The shear strain between [110] and [001] at which the mean nearest-neighbour distance of AlIn3As4 (P-43m) reaches 2.570 Å, within 0.001 Å, was sought by calculations at the SevenNet-0 level with SevenNet. Runs are available at 0, +1.5, +3 and +4.5 % only.

At 0 %, a value of 2.573 Å was obtained in the first run. A value above the target was obtained in the first run, which used a setting at one end of the range. The search is therefore continued on the one remaining side, with +1.5 %. The result is 2.570 Å. The target of 2.570 Å is thus met within the tolerance, and the search is ended after two runs.